### Finding the share of Zn replaced by Be that gives ZnSe (zinc blende) a chosen static permittivity

The goal is the share of Zn replaced by Be at which ZnSe (zinc blende) has a static permittivity of 8.5, to within 0.1. Each run uses r2SCAN+D3(BJ) in the unnamed code. The available settings are 0, 25, 50, 75 and 100 %. No others can be computed.

At 75 %, the result is 8.0.

This is too low. With a single run the direction is unknown, so we test 25 % and get 8.9.

The linear estimate from the last two runs is about 47 %. We take 50 %, the nearest available, and obtain 8.5.

So 50 % is the answer. It gives 8.5, within tolerance.

Here are all the runs, in the order they were done.

| share replaced (%) | static relative permittivity |
|---|---|
| 75 | 8.0 |
| 25 | 8.9 |
| 50 | 8.5 |